### Adjusting biaxial strain in the (001) plane to reach a chosen mean nearest-neighbour distance in WMo3 (P4/mmm)

Goal: a mean nearest-neighbour distance of 2.742 Å (tolerance 0.001 Å) for WMo3 (P4/mmm), by adjusting the biaxial strain in the (001) plane. Method: EAM in LAMMPS 22 Jul 2025. Only the settings -0.75, 0, +0.75 and +1.5 % are open to me for calculations.

I started at +1.5 % and obtained 2.751 Å. The last value was too high. Because stretching a crystal usually moves its atoms apart, I chose +0.75 % for the next run, and it gave 2.742 Å. The result lies within the tolerance of the target, so no further runs are needed.